# Matching a wanted bulk modulus among crystals with the rock-salt structure

We have 10 crystals with the rock-salt structure and want one with a bulk modulus of 287.5 GPa, give or take 10.0 GPa. Each candidate gets its own WC calculation in SIESTA. From earlier calculations, the mean nearest-neighbour distance of each candidate is known. The values are as follows.

\begin{tabular}{lr}
\hline
candidate & mean nearest-neighbour distance (Å) \\
\hline
NaH & 2.406 \\
ZnTe & 2.823 \\
InN & 2.339 \\
RbH & 2.968 \\
GaN & 2.128 \\
AlN & 2.030 \\
HfN & 2.254 \\
LuN & 2.356 \\
BN & 1.750 \\
TaC & 2.227 \\
\hline
\end{tabular}

For crystals with the rock-salt structure, earlier results link the two properties in opposite directions: where the mean nearest-neighbour distance is larger, the bulk modulus is mostly lower. That pattern steers the search. The search starts with ZnTe. Its bulk modulus is 75.8 GPa. That is too low, so we pick a crystal with a smaller mean nearest-neighbour distance: HfN, with 2.254 Å. It gives 286.5 GPa. That matches the target of 287.5 GPa, and the search ends after two runs.